We want the biaxial strain in the (110) plane at which SiC (zinc blende) has a volume per atom of 10.873 Å³, within 0.040 Å³. To find it, runs are made with LDA in CP2K. Runs are possible at 0, +1.5, +3 and +4.5 % and at no other settings.

At 0 %, the starting point, the result is 10.074 Å³. The current value is too low. It is known that stretching a crystal usually gives it more volume, so the appropriate next step is +1.5 %, for which the value is 10.338 Å³. The last two points, joined by a straight line, reach the target at about +4.5 %. The closest available setting, +4.5 %, gives 10.894 Å³. The result falls within the tolerance, so no further runs are needed. In all, three runs were made.